We want to find the biaxial strain in the (0001) plane at which GaSe (P6_3/mmc) has a density of 5.01 g/cm³, within 0.01 g/cm³. To find it, we use calculations with vdW-DF-cx, carried out in SIESTA 5.4.2. Calculations are available only at the following settings: -0.8, 0, +0.8 and +1.6 %.

A first run at 0 % yields 4.96 g/cm³.
The value so far is too low. Since stretching a crystal usually lowers its density, the next setting should lie on the side this indicates, so we try -0.8 %. It gives 5.03 g/cm³.
The search ends without a matching setting. Between -0.8 % and 0 %, which lie next to each other, the result passes through 5.01 g/cm³, but neither of them comes within the tolerance. Of the two, -0.8 % is closer, with 5.03 g/cm³. Interpolating linearly, the target would be reached at about -0.57 %.